Using optB88-vdW in VASP 6.6.1, candidates from 14 crystals that contain phosphorus are calculated in turn to find a band gap of 0.85 eV, within 0.06 eV. These calculations use structures previously relaxed with PBEsol. Candidates with their known mean atomic mass:

| candidate | structure | mean atomic mass (u) |
|---|---|---|
| Al3In5Sb6AsP | Pm | 93 |
| B4PN3 | Cm | 15 |
| In5As3P2 | R3m | 86 |
| B2PN | R3m | 17 |
| AlInAsP | Pmn2_1 | 62 |
| Al2AsP | P3m1 | 40 |
| AlIn3P4 | P-43m | 62 |
| RuMoP | P-62m | 76 |
| AlGa3As2P2 | P3m1 | 56 |
| BiPO4 | Cmmm | 51 |
| Al2BiP | P3m1 | 73 |
| GaIn3As3P | R3m | 84 |
| Al2Ga4AsP5 | Pmm2 | 47 |
| Al2SbP | P3m1 | 52 |

In crystals that contain phosphorus, mean atomic mass is a useful guide, since earlier results mostly pair a higher mean atomic mass with a smaller band gap.

The first candidate is Al2AsP. Its band gap comes out as 1.41 eV. The value lies above the target. A higher mean atomic mass is called for, and AlInAsP, at 62 u, gives 0.86 eV. This is the crystal sought, and the search ends.